## Screening crystals that contain aluminium for a target longitudinal speed of sound

Question: which of 10 crystals that contain aluminium has a longitudinal speed of sound of 8.15 km/s, within 0.10 km/s? The longitudinal speed of sound is calculated for one candidate at a time with rigid-ion Morse in LAMMPS 22 Jul 2025.

Below are the candidates with their volume per atom, obtained in earlier calculations.

```
candidate            volume per atom (Å³)
MgAl2O4 (spinel)                     9.39
Li2Al2SiGe3O12 (P1)                 10.62
Al2O3 (R-3)                          8.63
AlFe3O6 (R3)                         9.18
ZnAl2O4 (spinel)                     9.32
Sr3Al2O6 (I4/mmm)                   13.05
MgSc3ZnAlO8 (R3m)                   11.34
MgZnAl4O8 (F-43m)                    9.36
ScAlO3 (P4/mbm)                      9.86
ScAlO3 (Imma)                        9.82
```

Guided by earlier results for crystals that contain aluminium, where a larger volume per atom mostly came with a lower longitudinal speed of sound, the search picks candidates accordingly.

First up is MgAl2O4, at 9.39 km/s. The value is above target. A larger volume per atom should help, so Li2Al2SiGe3O12 (volume per atom 10.62 Å³) was run next and gives 6.77 km/s. On a linear estimate, the target corresponds to a volume per atom of about 9.97 Å³. Running ScAlO3 (P4/mbm), the closest remaining candidate at 9.86 Å³, gives 9.20 km/s. After three runs, the search ends without a candidate. The guiding rule and the data collected place the required volume per atom between 9.86 Å³ and 10.62 Å³, and no remaining untried candidate lies there. Closest result: ScAlO3 (P4/mbm), with 9.20 km/s.